Aim: to find the share of Ba replaced by Pb at which the volume per atom of BaTe (rock salt) reaches 42.174 Å³, within 0.500 Å³. Method: PBE calculations in GPAW. The protocol allows calculations at 0, 25, 50, 75 and 100 % and at no intermediate or further settings.

At 75 % the first result is 37.731 Å³. Below target, direction unknown. Second run at 100 %: 35.178 Å³. Drawing a straight line through the two latest results puts the target near 31 %, so the next run is at 25 %. It gives 42.342 Å³. With this result inside the tolerance, the search is concluded.

All calculations performed are summarised in the following table, in chronological order.

<table>
<tr><th>share replaced (%)</th><th>volume per atom (Å³)</th></tr>
<tr><td>75</td><td>37.731</td></tr>
<tr><td>100</td><td>35.178</td></tr>
<tr><td>25</td><td>42.342</td></tr>
</table>